# Searching crystals of space group C2/m for a chosen formation energy

Which of 10 crystals of space group C2/m has a formation energy of −0.9468 eV/atom, within 0.1000 eV/atom? We calculated the formation energy one candidate at a time with MACE-MPA-0+D3(BJ) in MACE.

Earlier calculations give the volume per atom of each candidate, listed below.

| candidate | volume per atom (Å³) |
|---|---|
| La2LuAlO6 | 12.6 |
| Al2O3 | 9.5 |
| AlCuBr4 | 24.6 |
| HgSiO3 | 13.0 |
| Sc2InCu3O6 | 13.3 |
| Lu2Si2O7 | 12.5 |
| ZrSn2S6 | 22.2 |
| Ce3HfO8 | 12.7 |
| Cd2As2O7 | 14.2 |
| Bi4PClO4 | 19.1 |

Among crystals of space group C2/m, a larger volume per atom has mostly gone with a higher formation energy in earlier results, and this guides which candidate to try.

A first calculation for Ce3HfO8 yields a formation energy of −3.6673 eV/atom. Too low, so a larger volume per atom was needed next. AlCuBr4, with a volume per atom of 24.6 Å³, yields −1.0113 eV/atom. With this the target of −0.9468 eV/atom is met within the tolerance, and this crystal is the answer.